We look for the pressure at which CaS (rock salt) has a volume per atom of 21.42 Å³. A result within 0.05 Å³ of this counts as a match. All runs use PBEsol in VASP. We cannot choose any setting we like here. The only ones we can run are 0, 1, 2 and 3 GPa.

The first run, at 0 GPa, gives 22.41 Å³. At this point the result is too high. Here a basic fact helps us: pressure lowers the volume per atom. Following it, we choose 1 GPa for the next run and obtain 22.06 Å³. A straight line through the last two runs reaches the target at about 2.8 GPa. The nearest setting available is 3 GPa, and it gives 21.44 Å³. This is within the tolerance, so we stop. In total the search needed three runs.